The task is to find which of 11 crystals that contain gallium has a formation energy of −0.51 eV/atom, within 0.06 eV/atom. The formation energy is calculated for one candidate at a time with PET-MAD-S 1.6 in UPET 0.3.1.

Earlier calculations have already provided the volume per atom of these candidates. They are listed here.

| candidate | volume per atom (Å³) |
|---|---|
| Al8GaInSb10 (Cm) | 29.98 |
| AlGaCu2Te4 (I-4) | 27.43 |
| Ga2InAs3 (Pm) | 24.66 |
| Ga6As3P2N (Cm) | 19.78 |
| Ga4InSb3P2 (R3m) | 26.45 |
| GaInAsN (Pmc2_1) | 18.72 |
| Al2GaIn3As4P2 (P1) | 24.60 |
| AlGa2P3 (P6_3mc) | 20.37 |
| Y3Sc6GaN10 (Pm) | 12.27 |
| AlGa5Sb5P (Cm) | 27.43 |
| Sc4GaN5 (C2/m) | 10.95 |

To choose the next candidate, the workflow relies on earlier results for crystals that contain gallium: in these, a larger volume per atom mostly comes with a higher formation energy.

Our first calculation, for Ga4InSb3P2, gives a formation energy of −0.28 eV/atom. Since the value is too high, we pick Al2GaIn3As4P2, whose volume per atom is smaller at 24.60 Å³. The calculation gives −0.47 eV/atom. The result for Al2GaIn3As4P2, −0.47 eV/atom, lies within the tolerance, so we stop here. It took two runs to reach −0.51 eV/atom.